The question: which of 15 crystals that contain antimony has a band gap of 3.17 eV, within 0.20 eV? The band gap is calculated with HSE06 in VASP, one candidate at a time. Structure relaxation was done separately, with PBEsol.

Each candidate's mean atomic mass is known in advance, as follows:

| candidate | structure | mean atomic mass (u) |
|---|---|---|
| Al2InSbAs2 | Imm2 | 73.40 |
| Al2Sb2AsP3 | P3m1 | 58.17 |
| Tl3SbSe3 | R3m | 138.83 |
| LiSbSe2 | P3m1 | 71.66 |
| Al3Ga4InSb4As4 | Pm | 78.84 |
| TaSbO5 | Amm2 | 54.67 |
| NaMgSb | P4/nmm | 56.35 |
| FeSbO3 | R3c | 45.12 |
| Cs2Al2Sb2O7 | P-3m1 | 51.95 |
| GaSb | NiAs type | 95.74 |
| Al3SbAs2 | P3m1 | 58.76 |
| CuSbS2 | Pnma | 62.36 |
| Ga2SbAs | P3m1 | 84.03 |
| Na3SbO4 | I-43m | 31.84 |
| Ta3SbSe10 | P4mm | 103.88 |

We know something from earlier results. In crystals that contain antimony, the band gap is mostly smaller when the mean atomic mass is higher. The search uses this.

1. We start with LiSbSe2. The result is 0.65 eV.
2. Below the target, so we move to a lower mean atomic mass. Na3SbO4 (31.84 u) yields 3.87 eV.
3. Drawing a straight line through the last two results gives about 40.50 u for the mean atomic mass. Of those left, FeSbO3 (45.12 u) is nearest: 3.07 eV.

With 3.07 eV, FeSbO3 reaches the target of 3.17 eV. The search ends after three runs.